The search concerns 14 crystals that contain boron. The aim is to find one with a band gap of 2.294 eV ± 0.100 eV, calculating the candidates one at a time with PBEsol in Quantum ESPRESSO 7.5. Prior to the calculations, each structure was relaxed using rev-vdW-DF2. The table gives the known mean atomic mass for every candidate.

| candidate | structure | mean atomic mass (u) |
|---|---|---|
| ScGa2BN4 | P-6m2 | 31.4 |
| BN | P6_3/mmc | 12.4 |
| BP | Fmm2 | 20.9 |
| AlBN2 | Pmma | 16.5 |
| AlBN2 | C2/m | 16.5 |
| AlBN2 | Pmmn | 16.5 |
| BN | Fmm2 | 12.4 |
| AlB5P2N4 | Cm | 16.6 |
| B3SbN4 | Pmm2 | 26.3 |
| BSbP2 | P3m1 | 48.6 |
| B3SbN4 | P-6m2 | 26.3 |
| AlB3N4 | P-6m2 | 14.4 |
| AlGa2BN4 | P-6m2 | 29.2 |
| BSb | Fmm2 | 66.3 |

Earlier results for crystals that contain boron show that those with a higher mean atomic mass mostly have a smaller band gap. This guides the choice.

The first candidate is BSb. Its band gap comes out as 0.000 eV. The result falls short of the target. The next candidate should have a lower mean atomic mass, and BSbP2, at 48.6 u, is chosen. It yields 0.000 eV. To raise the value, a candidate with a lower mean atomic mass is taken: B3SbN4 (Pmm2), at 26.3 u. The result is 0.000 eV. A value below the target calls for a lower mean atomic mass. The choice is BN (P6_3/mmc), whose mean atomic mass is 12.4 u, and its result is 3.441 eV. Joining the last two results by a straight line gives a mean atomic mass of about 17.0 u for the target. AlB5P2N4, whose mean atomic mass is 16.6 u, is the nearest remaining choice and gives 0.483 eV. By a linear estimate from the last two results, the target corresponds to a mean atomic mass near 14.0 u. AlB3N4, with 14.4 u, is the closest remaining candidate and gives 2.264 eV. The target was 2.294 eV. This crystal meets it within the tolerance, so the search stops here.